Goal: find the pressure at which the lattice parameter a of Sn2Se3S (P3m1) equals 3.72 Å to within 0.01 Å. Method: PBE+D3(BJ) calculations in VASP. For this question, the set of allowed settings is fixed: 0, 1.5, 3, 4.5 and 6 GPa.

At 3 GPa, the first run gives 3.76 Å.

The next run uses 6 GPa and gives 3.72 Å. This choice follows from two facts: the value so far is too high, and pressure usually shortens the lattice parameters. The result meets the target of 3.72 Å within the tolerance. The search stops here.